We ask at which biaxial strain in the (001) plane the mean nearest-neighbour distance of Cu2AuSn (Amm2) reaches 2.718 Å within 0.001 Å, and answer this with PBE calculations in VASP 6.6.1. We compute this quantity only at -1, -0.5, 0, +0.5 and +1 %.

The first run, at 0 %, gives 2.714 Å.

Because stretching a crystal usually moves its atoms apart and the present value is too low, we choose +0.5 % as the next setting. It gives 2.718 Å. With this value inside the tolerance around the target of 2.718 Å, the search concludes.